# Finding the right strain along [010] under uniaxial stress for a target refractive index in WMoO6 (Amm2)

My question here is simple: what strain along [010] under uniaxial stress brings the refractive index of WMoO6 (Amm2) to 2.386, give or take 0.004? To find out, I ran PBE calculations in VASP. I could only run the calculations at -1.5, 0, +1.5 and +3 %, so the answer has to come from those settings.

My first run, at +3 %, gives 2.325. Because I had started at an extreme setting and fallen short, there was only one direction left to go. I moved to 0 % and obtained 2.384. That is close enough to the target of 2.386, so the search ends after two runs.